Which of 11 crystals that contain tantalum has a shear modulus of 138.7 GPa, within 4.0 GPa? Candidates are calculated one at a time with PET-OMAD-S using UPET 0.3.1.

Earlier calculations give the volume per atom for every candidate. They are listed here.

```
candidate    structure  volume per atom (Å³)
Ti2Ta2NbSi5        R3m                 16.31
TaAsP             P2/c                 16.63
TaBiS2            R-3m                 19.36
Ta6AsP5          P-62m                 15.68
Ta2Nb2CN3         Cmm2                 10.79
TaW2Si3Ge3          Cm                 14.46
TaNbAs2           R-3m                 17.81
TaW2            I4/mmm                 16.29
Ta3Ga2          P4/mbm                 16.20
TaSi2C3          I-4m2                 11.60
Li2ScTaSe4        P2/m                 18.66
```

For crystals that contain tantalum, earlier data link volume per atom and shear modulus in opposite directions. A larger volume per atom mostly comes with a lower shear modulus. The search follows this link.

Candidate one is Ta6AsP5. Its calculated shear modulus is 111.7 GPa. The last result is too low. A smaller volume per atom should help, so TaW2Si3Ge3 (14.46 Å³) is calculated. It gives 139.2 GPa. This crystal is the one that was searched for.